The biaxial strain in the (001) plane needed for a given density of MgZn4O5 (C2/m)

For MgZn4O5 (C2/m), the task is to find the biaxial strain in the (001) plane at which the density comes to 6.24 g/cm³, give or take 0.01 g/cm³. The runs were done with MACE-MPA-0+D3(BJ) in MACE. Keep in mind that we can only run the calculations at -1.5, -1, -0.5 and 0 %, so the answer has to be one of those settings.

At 0 %, the starting point, the result is 6.17 g/cm³.

The current result is too low, and stretching a crystal usually lowers its density. Putting those two together, the next setting to try was -1 %. It gave 6.24 g/cm³. This is close enough to the target of 6.24 g/cm³, and the search ends after two runs.